Which share of Ga replaced by In brings Ga3AsP2 (Cc) to the target mean nearest-neighbour distance?

Here we search for the share of Ga replaced by In at which the mean nearest-neighbour distance of Ga3AsP2 (Cc) equals 2.57 Å to within 0.01 Å, using r2SCAN in VASP. We can only run the calculation at 0, 33.3, 66.7, 83.3 and 100 %.

To begin with, we calculate at 66.7 % and get 2.45 Å.

This is below the target, and one point is not enough to show which way to move. A second run at 83.3 % gives 2.49 Å.

That moved in the right direction, though not far enough. The next run is at 100 %, further on, and gives 2.57 Å.

That falls within the tolerance, which finishes the search after three runs.

To keep things easy to follow, all runs are collected below in the order they were done.

| share replaced (%) | mean nearest-neighbour distance (Å) |
|---|---|
| 66.7 | 2.45 |
| 83.3 | 2.49 |
| 100 | 2.57 |